Finding the share of Se replaced by S that gives Ga4TeSe3 (P3m1) the volume per atom I want

The aim is to locate the share of Se replaced by S for which the volume per atom of Ga4TeSe3 (P3m1) comes to 23.364 Å³ within 0.100 Å³, using PET-OMat-S+D3(BJ) in UPET 0.3.1. Only 0, 33.3, 50, 83.3 and 100 % are available as settings for the runs.

The search begins at 33.3 %, which gives 24.972 Å³. That is higher than wanted. To find out in which direction to move, a second run was done at 83.3 %, with the result 23.802 Å³. The last step went the right way but not far enough, so the next run is further on at 100 %, giving 23.411 Å³. That meets the target within the tolerance, so we can stop here.

To keep track of everything, I have put all the runs in one table, in the order they were done.

```
share replaced (%)	volume per atom (Å³)
33.3	24.972
83.3	23.802
100	23.411
```